We look among 9 crystals of the CsCl type that contain lead for a density of 10.99 g/cm³ within 0.20 g/cm³, calculating one candidate after another with r2SCAN in GPAW.

The table gives the known mean atomic mass for every candidate.

| candidate | mean atomic mass (u) |
|---|---|
| NaPb | 115 |
| AgPb | 158 |
| LiPb | 107 |
| InPb | 161 |
| PbSe | 143 |
| SnPb | 163 |
| IrPb | 200 |
| HfPb | 193 |
| PbO | 112 |

Guide: for crystals of the CsCl type that contain lead, earlier results show a higher density mostly where the mean atomic mass is higher.

Start with IrPb: 17.44 g/cm³. Too high. Next is PbSe, whose mean atomic mass is lower (143 u). Result: 8.94 g/cm³. The last two results, joined by a straight line, point to a mean atomic mass near 157 u. AgPb, at 158 u, comes nearest and gives 11.00 g/cm³. The result meets 10.99 g/cm³ within the tolerance, and this crystal is the one looked for.